### Screening crystals that contain titanium by mean nearest-neighbour distance: a guide for beginners

In this example we have 14 crystals that contain titanium and want to find one whose mean nearest-neighbour distance is 2.0785 Å, within 0.0300 Å. The mean nearest-neighbour distance is calculated for one candidate at a time, using PBEsol in VASP 6.6.1.

The following table lists the candidates together with their mean atomic mass, which is already known.

| candidate | structure | mean atomic mass (u) |
|---|---|---|
| Ti2Ga2GeSn | P4mm | 71.09 |
| Zr2TiNbSi8 | Amm2 | 45.66 |
| Ti2AlGaO6 | R3 | 28.84 |
| TiCrSiN | R3m | 35.49 |
| LiTi2 | P6_3/mmc | 34.22 |
| TiNbCu3 | I4mm | 66.28 |
| TiAl5WMo | P4/mmm | 57.82 |
| Ti3Co2Pt2Si | Pm | 84.96 |
| Ti3Cu5Mo2 | P3m1 | 65.32 |
| Hf3TiO8 | Pmmm | 59.28 |
| Ti2WSi2Ge4 | C2 | 69.58 |
| KYTi2O6 | P4/mmm | 31.97 |
| TiGaAu2 | Heusler | 127.88 |
| HfTiRuN3 | Imm2 | 61.57 |

A helpful pattern comes from earlier results for crystals that contain titanium: when the mean atomic mass is higher, the mean nearest-neighbour distance is mostly larger too. We use this to decide where to look.

To get started, we calculate Ti2Ga2GeSn and obtain 2.6477 Å.

This is too high, so we next try a crystal with a lower mean atomic mass: Ti2AlGaO6, whose mean atomic mass is 28.84 u. It gives 1.9195 Å.

A linear estimate from the last two results gives a mean atomic mass of about 38.07 u. The closest remaining candidate is TiCrSiN, at 35.49 u. The result is 2.1213 Å.

From a linear estimate based on the last two results, the target lies at a mean atomic mass of about 34.08 u. Among those left, LiTi2 is nearest (34.22 u) and gives 2.6327 Å.

For LiTi2 the rule of thumb fails, since the value moved away from the target. We keep in mind that the mean atomic mass is not all that counts and continue. To bring the value down toward the target, we pick a crystal with a lower mean atomic mass, namely KYTi2O6 with 31.97 u. It yields 2.0732 Å.

This crystal therefore meets the target of 2.0785 Å within the tolerance, and the search stops after five runs.